The task was to find the pressure that brought the density of CrReO6 (P4/mmm) to 5.516 g/cm³, within 0.010 g/cm³. Each run was a PBE calculation done in the unnamed code. We restricted ourselves to 0, 2.5, 5 and 10 GPa, because no calculations could be carried out at any other setting.

The first run, at 10 GPa, gave 5.694 g/cm³.

We were too high at this stage. Since pressure raises the density, we moved to 2.5 GPa, on the side that should correct this. That run gave 5.517 g/cm³. Since this was close enough to the target of 5.516 g/cm³, no further runs were needed.